The aim here is to find the pressure at which the lattice parameter a of LaYGa2O6 (P4/mmm) reaches 3.8091 Å, within 0.0030 Å. The calculations use PBEsol in VASP. Only the settings 0, 3, 6 and 9 GPa were available for the calculations.

The search begins at 0 GPa, with a result of 3.8294 Å.

The value so far is too high. Since pressure usually shortens the lattice parameters, the next setting should lie on the side that corrects this, so we try 3 GPa, which gives 3.8107 Å. That is close enough to the target of 3.8091 Å, and the search stops after two runs.